The task is to find the share of Zn replaced by Mg that brings the band gap of Zn5CdO6 (R3) to 2.375 eV, within 0.100 eV. Each run is a calculation with PBEsol in GPAW. The calculations are limited to the settings 0, 20, 60, 80 and 100 %.

Start with a run at 0 %. This gives 0.397 eV. A first result below the target at the outermost setting leaves only one direction open. The search therefore turns to 60 % and finds 1.588 eV. A linear estimate from the last two runs gives about 100 %. The nearest setting we can use is 100 %. There the value is 2.317 eV. The value matches the target within the tolerance. The search is complete after three runs.